At which thickness of a film with (001) faces does the density of states near the Fermi level of CoNiSi2 (P2_1) reach 0.492 states/eV per atom, within 0.004 states/eV per atom? This is answered with PBE calculations in the unnamed code. The available settings are limited to 4.5, 8.9, 13.4 and 17.9 Å.

Starting at 8.9 Å, the calculation gives 0.508 states/eV per atom. The value is too high, and one run does not show the direction. A second run at 4.5 Å gives 0.566 states/eV per atom. The value moved away from the target, so the next run is on the other side, at 13.4 Å. It gives 0.494 states/eV per atom. The result lies within tolerance. Total: three runs.

The following table lists each of the runs above in the order in which they were carried out.

| thickness (Å) | DOS within 0.2 eV of the Fermi level (states/eV per atom) |
|---|---|
| 8.9 | 0.508 |
| 4.5 | 0.566 |
| 13.4 | 0.494 |